The question addressed is which of 9 crystals of space group P4/mmm reaches a volume per atom of 22.4 Å³, within 1.0 Å³. The volume per atom is obtained candidate by candidate from PBE calculations in VASP 6.6.1. Known values of the mean atomic mass are listed for each candidate in the table below.

| candidate | mean atomic mass (u) |
|---|---|
| LiAlSn2O6 | 36.7 |
| Cs2SnPbI6 | 135.3 |
| Cd2SeS | 84.0 |
| RuWN2 | 78.2 |
| Al4CuIr | 60.6 |
| BaZnCd2O4 | 61.4 |
| Ca2TiMoO6 | 32.0 |
| Tl2IBr | 153.9 |
| Mg2NiAu | 76.1 |

Among crystals of space group P4/mmm, a higher mean atomic mass has in earlier results mostly gone with a larger volume per atom, and the selection is guided accordingly.

1. Starting with RuWN2, one obtains a volume per atom of 10.2 Å³.
2. As the result falls short of the target, the next candidate should have a higher mean atomic mass. Cs2SnPbI6, at 135.3 u, is chosen and yields 51.4 Å³.
3. A straight line through the last two results puts the target at a mean atomic mass of about 95.1 u. Of the remaining candidates, Cd2SeS comes closest, at 84.0 u, and gives 22.3 Å³.

This crystal therefore meets the target of 22.4 Å³, and the search concludes after three runs.